We search for the share of Li replaced by Na that brings the lattice parameter a of Li2O (antifluorite) to 5.11 Å within 0.05 Å, using LDA in SIESTA 5.4.2. We can run calculations only at 0, 37.5, 50, 75 and 100 %.

The first run, at 100 %, gives 5.44 Å. The search opens at the extreme end of the range, and the result there is too high. That leaves settings on one side only. We run 75 % next and obtain 5.27 Å. A linear estimate from the last two results points to roughly 51 %, so the next run goes to 50 %, the closest available setting, and returns 5.08 Å. This meets the target: 50 % gives 5.08 Å, after three runs.

The following table collects all runs from this study in the order they were carried out.

```
share replaced (%)  a (Å)
100                  5.44
75                   5.27
50                   5.08
```